Tuning the band gap of Zn6Al3GaO12 (Cm) through the biaxial strain in the (001) plane

At which biaxial strain in the (001) plane does the band gap of Zn6Al3GaO12 (Cm) come to 1.51 eV, within 0.01 eV? Calculations with PBEsol in VASP answer this. The data set covers -1, 0, +1 and +2 % and no intermediate settings.

First, at 0 %: 1.48 eV. This is too low, and one run does not show which way to go, so a second run follows at +1 %. It gives 1.40 eV.

Moving in this direction took the value further from the target, so the next run switches sides to -1 %. It gives 1.51 eV. This is within the tolerance, so the search ends here.

For reference, the runs described above appear in the following table in the sequence in which they were performed.

<table>
<tr><th>strain (%)</th><th>band gap (eV)</th></tr>
<tr><td>0</td><td>1.48</td></tr>
<tr><td>1</td><td>1.40</td></tr>
<tr><td>-1</td><td>1.51</td></tr>
</table>